Using SevenNet-0+D3(BJ) in SevenNet, we calculate the elastic constant C11 of 12 crystals of two elements one at a time until we find one at 123.0 GPa, within 6.0 GPa. Previous calculations supply the volume per atom of each candidate. They are summarised in the following table.

| candidate | volume per atom (Å³) |
|---|---|
| KBr (rock salt) | 35.1 |
| Cu2O (Pn-3m) | 12.6 |
| MgBr2 (CdI2 type) | 26.8 |
| ZnSe (wurtzite) | 22.8 |
| ZnO (wurtzite) | 12.2 |
| GaN (wurtzite) | 11.5 |
| MgCl2 (CdI2 type) | 22.5 |
| HgS (zinc blende) | 26.0 |
| MgTe (wurtzite) | 33.0 |
| InS (R3m) | 26.0 |
| CdI2 (R-3m) | 35.6 |
| InS (P6_3/mmc) | 26.3 |

For crystals of two elements, previous results suggest that the volume per atom and the elastic constant C11 tend to move in opposite directions: a larger volume per atom mostly means a lower elastic constant C11. The search makes use of this. We started with MgTe, which gives 44.7 GPa. That is too low, so the next candidate should have a smaller volume per atom. We chose HgS, whose volume per atom is 26.0 Å³, and it gives 57.2 GPa. Since the value is too low, we picked MgCl2, which has a smaller volume per atom of 22.5 Å³. The result is 65.7 GPa. Too low. We therefore moved to a smaller volume per atom and took ZnO, with 12.2 Å³. It yields 189.2 GPa. That is too high, so the next candidate should have a larger volume per atom. We chose Cu2O, whose volume per atom is 12.6 Å³, and it gives 120.0 GPa. With this value inside the tolerance, the search is complete and this crystal is the answer.